Among 16 crystals that contain antimony, we look for a band gap of 0.652 eV within 0.100 eV, computing each candidate with HSEsol in VASP. A relaxation with PBE precedes these calculations and fixes the structures. We start from the mean atomic mass, which is known for all candidates:

```
candidate,structure,mean atomic mass (u)
Au2SbAsO8,C2,59.9
AlSb,Immm,74.4
Ag3Bi2SbS6,P-3m1,88.0
SrCuSb,half-Heusler,91.0
Ga7Sb3P4,R3,69.8
AlSb,rock salt,74.4
Ga4SbAs3,P-43m,78.2
Sn2Sb2Se5,Cm,97.3
LaZnSbSe,P4/nmm,101.3
In2SbAs,P3m1,106.6
Ga2SbAs,P3m1,84.0
GaInSb2,P-4m2,107.0
LaZnSbO,P4/nmm,85.5
Na2NbSbO6,R3,35.7
Al3SbAsP,Cm,51.4
Li2BiSbO6,P4/m,44.1
```

Among crystals that contain antimony, a higher mean atomic mass has mostly gone together with a smaller band gap in earlier results, and the search makes use of this. For LaZnSbSe, the first candidate, we obtain a band gap of 0.000 eV. Too low. Next comes SrCuSb, with a lower mean atomic mass of 91.0 u. We obtain 0.444 eV. A linear estimate from the last two results places the target near a mean atomic mass of 86.2 u. We take LaZnSbO, the closest remaining candidate at 85.5 u, and obtain 0.614 eV. That is within the tolerance, so the search has found its crystal.